Using VASP 6.6.1 with PBEsol, we searched for the strain along [0001] under uniaxial stress that brought the minimum direct gap of In2S3 (R-3c) to 0.61 eV, within a tolerance of 0.01 eV. Only the settings -0.75, 0, +0.75 and +1.5 % were available for the calculations.

We started at 0 % and obtained 0.68 eV. As the value lay above the target and its dependence on the setting was not yet known, a second point at +0.75 % was calculated. It gave 0.65 eV.

A straight line through the last two runs reached the target at about +1.75 %. The nearest available setting, +1.5 %, gave 0.61 eV. The result was accordingly accepted as matching the target of 0.61 eV, and the search was stopped.